## How to screen crystals of two elements for a target Debye temperature

Using PET-OMat-S in UPET, we will calculate the Debye temperature of 14 crystals of two elements one by one until we find one at 192.0 K, allowing a deviation of 9.0 K. Here is the volume per atom of every candidate, taken from earlier calculations:

| candidate | volume per atom (Å³) |
|---|---|
| CoCu (Cm) | 11.35 |
| GaFe (CsCl type) | 12.11 |
| Cu3Ru (C2/m) | 12.49 |
| PtP2 (C2/c) | 17.15 |
| W4Mo3 (Fmmm) | 16.01 |
| InAs (wurtzite) | 29.69 |
| PtAs2 (Pa-3) | 18.57 |
| NbW (Cmmm) | 17.08 |
| YHg (CsCl type) | 25.85 |
| NiAu4 (Im-3m) | 19.45 |
| La5Sn3 (P6_3/mcm) | 34.32 |
| NiAg3 (P4/mmm) | 15.91 |
| NbP (rock salt) | 16.50 |
| HgP2 (P4_32_12) | 23.84 |

What do earlier results for crystals of two elements tell us? Mostly, a larger volume per atom goes together with a lower Debye temperature, and we will let this guide the choice.

To start, we calculate W4Mo3 and obtain 387.6 K. That is too high, so next is a crystal with a larger volume per atom: YHg, at 25.85 Å³. It gives 189.2 K. Here we have found the crystal we wanted, after two runs.